# Biaxial strain in the (010) plane needed for a given mean nearest-neighbour distance in Ga4As3P (Pc)

The question here is at which biaxial strain in the (010) plane the mean nearest-neighbour distance of Ga4As3P (Pc) reaches 2.4572 Å, within 0.0010 Å. It is answered with PW91 calculations in GPAW 26.7.0. Calculations for this entry are available only at 0, +1, +2 and +3 %.

At 0 %, the starting point, the calculation yields 2.4459 Å. The value so far is too low, and since stretching a crystal usually moves its atoms apart, the next setting to try is +2 %, which gives 2.4661 Å. A linear estimate from the last two results puts the target near +1.1 %, so the next run is at +1 %, the closest setting available, and gives 2.4570 Å. This result lies within the tolerance, and the search ends.